WSe2 (P6_3/mmc): setting the volume per atom by biaxial strain in the (0001) plane

Target: a volume per atom of 19.527 Å³ for WSe2 (P6_3/mmc), within 0.030 Å³. The setting varied is biaxial strain in the (0001) plane, and each run uses LDA in the unnamed code. Only the following settings can be calculated: -1, -0.5, 0, +0.5 and +1 %.

Starting at -1 % gives 19.248 Å³.

So far the value is too low. It is known that stretching a crystal usually gives it more volume. Accordingly, -0.5 % is tried next and gives 19.396 Å³.

The straight line through the two most recent runs meets the target at about -0.06 %. At 0 %, the nearest setting, the result is 19.545 Å³.

That meets the target of 19.527 Å³ within the tolerance, and the search stops after three runs.